Solution: choosing the biaxial strain in the (11-20) plane that gives Au (hcp) its wanted maximum zone-centre phonon frequency without LO shift

Problem: at which biaxial strain in the (11-20) plane does the maximum zone-centre phonon frequency without LO shift of Au (hcp) reach 139.5 cm⁻¹, within 0.4 cm⁻¹? Calculations with PET-OMat-S in UPET 0.3.1 answer this. The setting must be one of -1.6, -0.8, 0, +0.8 and +1.6 %, as no other runs are possible.

A first calculation at +0.8 % yields 130.5 cm⁻¹. That is too low, and one run alone does not show which way to go, so a second run is made at 0 %. It gives 135.5 cm⁻¹. A straight line through the last two runs reaches the target at about -0.64 %. The nearest available setting is -0.8 %, which gives 138.8 cm⁻¹. The last step went the right way but not far enough, so the next run is at -1.6 %, further on. It gives 139.7 cm⁻¹. That result is close enough to the target of 139.5 cm⁻¹, and the search stops after four runs. Between the runs, an interpolation gives about -1.422 % for exactly 139.5 cm⁻¹.